Task: among 11 silver-doped crystals, locate one whose substitution energy lies within 0.200 eV of 1.553 eV. Each candidate gets its own MACE-MPA-0 calculation in MACE.

Earlier calculations supply the distance to the site's neighbours of the candidates. They appear in the following table.

\begin{tabular}{lrrr}
\hline
candidate & crystal structure & defect & mean distance to neighbours (Å) \\
\hline
ZnTe & wurtzite & Ag-doped, cell of 36 atoms & 2.7819 \\
AlCuO2 & P6\_3/mmc & Ag-doped, cell of 32 atoms & 2.0525 \\
PdPtSi & half-Heusler & Ag-doped, cell of 24 atoms & 2.5427 \\
PdPt3Si4 & Pm & Ag-doped, cell of 32 atoms & 2.7078 \\
Mg2Si & antifluorite & Ag-doped, cell of 48 atoms & 2.7676 \\
TiSiO4 & P321 & Ag-doped, cell of 36 atoms & 2.0677 \\
TiZnGa2 & P4/mmm & Ag-doped, cell of 32 atoms & 2.8125 \\
Mg3Al2O6 & R3m & Ag-doped, cell of 44 atoms & 2.2156 \\
CaIn2O4 & spinel & Ag-doped, cell of 28 atoms & 2.2898 \\
Pd & fcc & Ag-doped, cell of 27 atoms & 2.8118 \\
CoNiSn4 & P4/mmm & Ag-doped, cell of 24 atoms & 2.8578 \\
\hline
\end{tabular}

Within silver-doped crystals, earlier results show that a larger distance to the site's neighbours mostly means a lower substitution energy. The search relies on this rule for these crystals only.

The calculation for Ag-doped Mg3Al2O6, our first pick, gives 4.327 eV. The result lies above the target. Next is Ag-doped PdPtSi, whose distance to the site's neighbours is larger (2.5427 Å), and it yields 1.539 eV. The result meets the target of 1.553 eV, so this crystal is the answer.